Screening crystals of space group P4mm by lattice parameter a

Which crystal, of 10 crystals of space group P4mm, reaches a lattice parameter a of 3.7435 Å, within 0.0800 Å? Candidates are calculated singly with PBEsol+U in SIESTA 5.4.2. The mean atomic mass of each candidate is already known:

| candidate | mean atomic mass (u) |
|---|---|
| TiSnPb2O6 | 67.7 |
| Ba2ZrTiO6 | 51.0 |
| BaSrCu2S2F2 | 56.8 |
| Ca2TiSnO6 | 34.3 |
| Ba2TiSnO6 | 53.7 |
| HfTiPb2O6 | 73.7 |
| MgSnO3 | 38.2 |
| MgZrO3 | 32.7 |
| MgHfO3 | 50.2 |
| MgTiO3 | 24.0 |

Among crystals of space group P4mm, a higher mean atomic mass has mostly gone with a larger lattice parameter a in earlier results. The choice follows this trend.

1. The first candidate is Ba2TiSnO6, with a lattice parameter a of 5.7541 Å.
2. Too high. Next comes MgTiO3, with a lower mean atomic mass of 24.0 u. Result: 3.7450 Å.

This crystal meets the target of 3.7435 Å, and the search ends after two runs.